We searched for the strain along [0001] under uniaxial stress that gave Y2InN3 (P-3m1) a minimum direct gap of 1.901 eV, within 0.007 eV. The calculations used HSE06@PBE in GPAW. The geometries came from an earlier relaxation with LDA. The available settings were -2, -1, 0, +1 and +2 %. No others could be used.

First we tried 0 %. That gave 1.933 eV. The value lay above the target. One run could not tell us which way to move. At −1 %, we got 1.966 eV. The linear estimate from the last two runs was about +1.0 %. The nearest setting we could use was +1 %. There the value was 1.899 eV. That met the tolerance. The search was over after three runs.

All runs described above are collected here, in the order in which they were done.

| strain (%) | minimum direct gap (eV) |
|---|---|
| 0 | 1.933 |
| −1 | 1.966 |
| 1 | 1.899 |